### Screening crystals that contain indium for a given band gap

Among 15 crystals that contain indium, which reaches a band gap of 1.21 eV to within 0.05 eV? Calculations with FLEUR MaX-R8.1 at the PBEsol level, one crystal at a time, decide it. These calculations use structures relaxed with PBE.

Each candidate with its known mean atomic mass:

| candidate | structure | mean atomic mass (u) |
|---|---|---|
| ScIn3N4 | P-43m | 56 |
| ScInN2 | P3m1 | 47 |
| In2Ag2IBr2Cl | P4mm | 96 |
| InAu | CsCl type | 156 |
| GaInSbAs | Pmm2 | 95 |
| In2Ag | I4/mcm | 113 |
| InNiAuSn | P3m1 | 122 |
| AlIn2N3 | I-4m2 | 50 |
| In2S3 | R-3c | 65 |
| GaIn3Sb2As2 | R3m | 101 |
| Al2InP3 | P3m1 | 44 |
| GaIn3Bi4 | P-43m | 156 |
| Ga2InBi3 | I-4m2 | 147 |
| ScAl2InN4 | Pm | 34 |
| InTlTe2 | I4/mcm | 144 |

Earlier results for crystals that contain indium show that those with a higher mean atomic mass mostly have a smaller band gap, which guides the choice.

The first candidate is InTlTe2, with a band gap of 0.52 eV.

Too low. Next is In2Ag2IBr2Cl, with the lower mean atomic mass of 96 u, giving 1.03 eV.

The last two results, joined by a straight line, suggest a mean atomic mass of roughly 79 u. The remaining candidate nearest to it, In2S3 at 65 u, yields 0.19 eV.

The result for In2S3 went against the expected trend, so factors besides the mean atomic mass matter. The search goes on. Since the value is too low, we pick ScAl2InN4 with its lower mean atomic mass (34 u) and obtain 2.14 eV.

By a straight line through the last two results, the target lies at a mean atomic mass of about 49 u. The closest remaining crystal, AlIn2N3 (50 u), gives 0.37 eV.

From a straight line through the last two points, the mean atomic mass should be near 42 u. We choose Al2InP3, with 44 u, and obtain 1.22 eV.

The target, 1.21 eV, is met within tolerance, so the search ends with this crystal after six runs.